## Adjusting the share of As replaced by Bi to obtain a target mean nearest-neighbour distance for BaPd2As2 (P4/mmm)

The aim was to find the share of As replaced by Bi at which the mean nearest-neighbour distance of BaPd2As2 (P4/mmm) reached 2.8086 Å within 0.0100 Å. This was determined from PBEsol calculations in GPAW. The grid of settings comprised 0, 25, 50, 75 and 100 % only.

The search began at 50 %, where the value was 2.7670 Å. The value was too low. To establish which way to proceed, a second run was carried out at 25 %, with the result 2.7330 Å. A straight line through the last two runs reached the target at about 81 %. The nearest available setting was 75 %, which gave 2.8131 Å. This agreed with the target of 2.8086 Å within the tolerance, and no more runs were needed after three runs.